A crystal with the chosen minimum direct gap among sheets that contain tin

I am looking for a crystal among 16 sheets that contain tin whose minimum direct gap is 1.69 eV, within 0.05 eV. Each candidate is calculated in turn with LDA in CP2K.

The following table shows the mean nearest-neighbour distance of the candidates, as obtained in earlier calculations.

```
candidate                     form  mean nearest-neighbour distance (Å)
TiSn2Se2S4            single layer                                2.485
ZrTiSnS6              single layer                                2.435
Sn2SeS                single layer                                2.605
HgSnS2                single layer                                2.530
ZnSn3O4                   2 layers                                2.085
SnS2         turned 180°, S over S                                2.550
SnSb2Te2Se2           single layer                                2.901
SnSe2                     5 layers                                2.697
SnBiSbS4              single layer                                2.740
GeSn3Se8              single layer                                2.610
TiSn4S10                  2 layers                                2.496
SnBiSbTe4                 2 layers                                3.051
TiSn2S6                   2 layers                                2.466
Sn3Se4S2              single layer                                2.616
ScSnSbTe4             single layer                                2.953
MgSnO2                single layer                                2.023
```

The choice is guided by earlier results for sheets that contain tin. In these, crystals with a larger mean nearest-neighbour distance mostly have a smaller minimum direct gap. MgSnO2 is calculated first and gives 2.26 eV. Above target. The next choice is TiSn2S6, with a larger mean nearest-neighbour distance of 2.466 Å, giving 0.83 eV. A straight line through the last two results puts the target at a mean nearest-neighbour distance of about 2.200 Å. Of those left, ZnSn3O4 comes nearest (2.085 Å). It gives 1.66 eV. At 1.66 eV, ZnSn3O4 satisfies the target of 1.69 eV. In total, three runs were made.